The task is to find, among 8 films that contain selenium, a crystal whose electron affinity is 4.8 eV within 0.1 eV. Each candidate is calculated in turn with r2SCAN, using GPAW 26.7.0.

Earlier calculations have provided the band gap for every candidate. These are collected in the following table.

| candidate | crystal structure | film | band gap (eV) |
|---|---|---|---|
| MgHgSe2(11-20) | R3m | 4.3 Å | 2.35 |
| Cd3Se2S(010) | Cmc2_1 | 11.0 Å | 1.63 |
| Ag3PSe4(100) | Pmn2_1 | 7.8 Å | 1.75 |
| CdHgSeS(11-20) | R3m | 4.3 Å | 1.89 |
| SrMgSe2(110) | P4/mmm | 14.8 Å | 1.62 |
| Ga2SeS(100) | Pmn2_1 | 9.3 Å | 1.43 |
| Cd3TeSeS(100) | Imm2 | 4.4 Å | 1.99 |
| Cd5Se4S(100) | Immm | 7.9 Å | 0.46 |

We are guided by earlier results for films that contain selenium: within this group, a larger band gap mostly goes with a smaller electron affinity.

The search opens with CdHgSeS(11-20), which gives 4.0 eV. The target has not been reached, and so the next choice is SrMgSe2(110), with a smaller band gap (1.62 eV). This gives 3.0 eV. Contrary to the rule of thumb, SrMgSe2(110) takes us further from the target. Clearly the band gap does not settle the matter alone, and we continue. Since the value is too low, we choose Cd5Se4S(100), with a smaller band gap of 0.46 eV, and obtain 4.8 eV. This crystal is therefore the one we wanted, found after three runs.